## Search among crystals of four elements for a crystal with the wanted effective electron mass

This search looks for a crystal with an effective electron mass of 0.44 mₑ, within 0.01 mₑ, among 9 crystals of four elements. Each candidate in turn gets a PBEsol calculation in SIESTA 5.4.2. For each candidate, earlier calculations supply the minimum direct gap, shown in the table that follows.

| candidate | minimum direct gap (eV) |
|---|---|
| Mg2Cd2HgTe5 (R3m) | 0.8 |
| Sc2Al3GaN6 (Cm) | 1.6 |
| KHf2BiO6 (I-42m) | 2.2 |
| Na6SbAsO8 (P23) | 2.5 |
| Zn6Te3SeS2 (Cm) | 1.0 |
| K2IBrO6 (Cm) | 1.6 |
| Si2Ge3SnN8 (Pm) | 2.2 |
| Ba3ZrHf2O9 (P4/mmm) | 3.4 |
| Al3CuAs2Te2 (P-4m2) | 0.8 |

The search draws on earlier results for crystals of four elements, which show that a larger minimum direct gap mostly comes with a larger effective electron mass.

First, we calculate Ba3ZrHf2O9 and obtain 0.49 mₑ.

Since the value is too high, the next choice is Na6SbAsO8, with a smaller minimum direct gap of 2.5 eV. The calculation returns 0.44 mₑ.

With this result, the crystal matches the target, and the search finishes.